## Finding the strain along [100] under uniaxial stress at which Zn2CdSe2S (Cm) reaches a target mean nearest-neighbour distance

This search varies the strain along [100] under uniaxial stress for Zn2CdSe2S (Cm) until its mean nearest-neighbour distance comes within 0.0006 Å of 2.4400 Å. Each run uses PET-OMat-S in UPET. Runs are possible only at -1, -0.5, 0, +0.5 and +1 %.

The first try uses 0 % and yields 2.4447 Å. The current result is too high. It is known that stretching a crystal usually moves its atoms apart. This points to -0.5 %, which gives 2.4422 Å. A linear estimate places the target at about -0.94 %. Since -1 % is the nearest available setting, the next run uses it and gives 2.4396 Å. With this result inside the tolerance, the search ends. It takes three runs in all.